## Tuning the band gap of Rb5CuSe3 (P-62m) by biaxial strain in the (11-20) plane

Which biaxial strain in the (11-20) plane gives Rb5CuSe3 (P-62m) a band gap of 0.330 eV, within 0.005 eV? Runs with PBEsol in VASP settle it. Before the property calculations, each structure was relaxed with PBE. The available settings are 0, +1, +2 and +3 %, and no others.

We start at +3 % and obtain 0.262 eV. With the starting setting at one end of the range giving too low a value, all remaining candidates lie on one side. Running +1 % gives 0.329 eV. That meets the target 0.330 eV within the tolerance. Search complete after two runs.